The target is a maximum zone-centre phonon frequency without LO shift of 199 cm⁻¹ with a tolerance of 20 cm⁻¹, among 12 crystals of three elements. Calculations use PBEsol in VASP, one candidate at a time.

Each candidate's mean nearest-neighbour distance is already available from earlier calculations, as shown here.

| candidate | structure | mean nearest-neighbour distance (Å) |
|---|---|---|
| CsYF4 | R-3m | 2.336 |
| Mg3ZnS4 | P-6m2 | 2.437 |
| TiTaNb2 | Heusler | 2.818 |
| HfZnO3 | R3c | 2.003 |
| MgZn3Te4 | I-42m | 2.649 |
| MgHg3O4 | Pmmm | 2.233 |
| NaSbO3 | P4/mbm | 2.075 |
| AlInC | half-Heusler | 2.505 |
| Al2BAs3 | P3m1 | 2.267 |
| KScO2 | I4_1/amd | 2.121 |
| HfTiB4 | P6/mmm | 1.994 |
| AgAuCl2 | R-3m | 2.723 |

The choice follows a trend from earlier results for crystals of three elements: where the mean nearest-neighbour distance is larger, the maximum zone-centre phonon frequency without LO shift is mostly lower.

The first calculation, for HfTiB4, gives a maximum zone-centre phonon frequency without LO shift of 867 cm⁻¹. The result lies above the target. A crystal with a larger mean nearest-neighbour distance comes next, TiTaNb2 (2.818 Å), and gives 210 cm⁻¹. The result meets the target, so this crystal ends the search.